A formation energy of −1.07 eV/atom, to within 0.10 eV/atom, is wanted from among 10 crystals of four elements. The formation energy is worked out in SevenNet with SevenNet-0, one crystal at a time.

Known in advance for every candidate is its mean atomic mass, given here.

```
candidate    structure  mean atomic mass (u)
Sr2TaBiO6         Pmm2                    66
ZrTiCN          P4/mmm                    41
KLiNb2O6            R3                    33
Fe2Co2Ni3Pt       Pmm2                    75
HfNb2CN2          P3m1                    67
TiAl2PbO6          R32                    41
CsRbBi2F8         P2/m                    66
Ba2CaTi3O9      P4/mmm                    40
La2YAlO6          C2/m                    49
Co3PtSiGe           Pm                    79
```

Earlier results for crystals of four elements show that those with a higher mean atomic mass mostly have a higher formation energy. This guides the choice here, though the rule is drawn from crystals of four elements only. Sr2TaBiO6 is calculated first and gives −2.48 eV/atom. That is too low, so next comes a crystal with a higher mean atomic mass: Co3PtSiGe, at 79 u. It gives −0.35 eV/atom. On a linear estimate the target needs a mean atomic mass of about 75 u. Among the remaining candidates, Fe2Co2Ni3Pt is closest at 75 u. Its result is −0.02 eV/atom. Fe2Co2Ni3Pt does not follow the guide: its result is further off. Mean atomic mass alone does not decide the matter, and the search continues. Since the value is too high, HfNb2CN2 is chosen for its lower mean atomic mass of 67 u. Its result is −1.05 eV/atom. This is the crystal that was looked for, so the search ends here.